Calculations with PBE in VASP 6.6.1 are used to determine the biaxial strain in the (0001) plane at which HfSiC2 (P3m1) has a band gap of 0.815 eV, within 0.007 eV. Calculations are available only at -3, -1.5, 0, +1.5 and +3 %, so the question can be answered only for these settings.

The first run, at 0 %, gives 0.766 eV. Too low a value after one run leaves the direction open, so -1.5 % is tried next and gives 0.739 eV. According to a linear estimate from the last two runs, the target lies at about +2.7 %. A run at the nearest available setting, +3 %, gives 0.810 eV. Since the target of 0.815 eV is met within the tolerance, the search stops here.